The aim is to find the biaxial strain in the (100) plane at which NbWO4 (Cmmm) has a volume per atom of 11.194 Å³, to within 0.020 Å³. The runs use PET-MAD-S 1.6 in UPET. Calculations can be done at -2.4, -1.6, -0.8 and 0 % and at no other setting.

A first run at 0 % comes out at 11.358 Å³. We are too high at the moment. Since stretching a crystal usually gives it more volume, -0.8 % is the sensible next step. It comes out at 11.208 Å³. That matches 11.194 Å³ within the tolerance, so no more runs are needed.